Here is the search for a minimum direct gap of 5.57 eV, within 0.20 eV, among 10 crystals that contain magnesium. The minimum direct gap was calculated for one candidate at a time, with HSE06@PBE in GPAW. For the geometries, I used structures that had been relaxed with PBE beforehand. The mean atomic mass of every candidate is already known and is listed below.

\begin{tabular}{lrr}
\hline
candidate & structure & mean atomic mass (u) \\
\hline
MgSi2GeO7 & C2 & 24.10 \\
MgZnGe2O6 & Pmc2\_1 & 33.09 \\
Mg7ZnO8 & P2/m & 22.72 \\
MgBeS4 & P2\_1/c & 26.93 \\
MgHgSe2 & R3m & 95.71 \\
MgZn3O4 & I-42m & 35.56 \\
MgAl2SnO6 & R32 & 29.30 \\
MgMoPb2O6 & I4/m & 63.06 \\
CaMg2Bi2 & P-3m1 & 101.33 \\
MgSi2SnO7 & C2 & 28.29 \\
\hline
\end{tabular}

Past results for crystals that contain magnesium show the mean atomic mass and minimum direct gap moving in opposite directions for the most part, with a higher mean atomic mass generally meaning a smaller minimum direct gap. That shaped the order of the search.

MgAl2SnO6 was calculated first and gave a minimum direct gap of 3.05 eV. The value falls short, which calls for a lower mean atomic mass. Mg7ZnO8, with 22.72 u, gave 5.47 eV. This crystal fits the target, so no further candidates needed checking.